Biaxial strain in the (0001) plane required for a given density in InFe3O6 (R3)

The biaxial strain in the (0001) plane giving a density of 5.91 g/cm³ ± 0.01 g/cm³ for InFe3O6 (R3) is sought. Runs are made with PBEsol in GPAW 26.7.0. No settings other than -2, -1, 0, +1 and +2 % can be run.

A first run at 0 % gives 5.97 g/cm³.

The value so far is too high. Since stretching a crystal usually lowers its density, the next setting was taken on the side this indicates: +1 %, which gave 5.91 g/cm³.

This falls within the tolerance, so no further settings were tried.